### Share of As replaced by P at which As2Te3 (R-3m) attains the wanted lattice parameter a

Sought is the share of As replaced by P at which As2Te3 (R-3m) has a lattice parameter a of 6.8875 Å, within 0.0040 Å. Calculations with r2SCAN+D3(BJ) in the unnamed code are used. Runs are restricted to 0, 25, 50, 75 and 100 %, and no other settings can be used.

A first run is made at 50 %, giving 6.8996 Å.

This is too high, and the direction is not yet known, so a second run is made at 75 %. It gives 6.8891 Å. Since the target is reached within the tolerance, the search is complete.